# Finding a crystal with the wanted degree of spin polarisation near the Fermi level among crystals that contain bismuth

Which of these 13 crystals that contain bismuth has a degree of spin polarisation near the Fermi level of 46 %, within 3 %? I calculated the degree of spin polarisation near the Fermi level with PBE in CP2K, one candidate at a time. Before these calculations, the structures had been relaxed with PBEsol. I had the mean atomic mass for every candidate beforehand. Here it is:

```
candidate  structure  mean atomic mass (u)
Sc2NiBiO6         R3                  45.4
Sc2RuBiO6         R3                  49.6
BaNbMnBi2      I-4m2                 140.6
VAl2BiO6          R3                  41.0
LiMnBi2       P4/nmm                 120.0
AlRuBi2O6      Fm-3m                  64.2
TiMn2BiO6         R3                  46.3
LaFe2BiO6     P4/mmm                  55.6
TiFe2BiO6         R3                  46.5
MnCdBi2       P4/nmm                 146.3
MnCrBiP         P3m1                  86.7
SrFe2Bi2      I4/mmm                 123.5
V2AuBiO6        Pmm2                  60.4
```

Among crystals that contain bismuth, a higher mean atomic mass has mostly gone with a lower degree of spin polarisation near the Fermi level in earlier results, so I let that guide which candidate to try.

The first candidate is Sc2RuBiO6, and its degree of spin polarisation near the Fermi level comes out as 98 %. To bring the value down I chose SrFe2Bi2, with a higher mean atomic mass (123.5 u). It gives 12 %. Drawing a straight line through the last two results points to a mean atomic mass near 94.3 u. I ran MnCrBiP, with 86.7 u, and got 23 %. That is too low, so next is a crystal with a lower mean atomic mass: V2AuBiO6, with 60.4 u. It gives 60 %. Linear estimate: mean atomic mass of about 70.4 u. Nearest candidate left: AlRuBi2O6 (64.2 u), result 44 %. Done: AlRuBi2O6 gives 44 %, which is within tolerance, after five runs in total.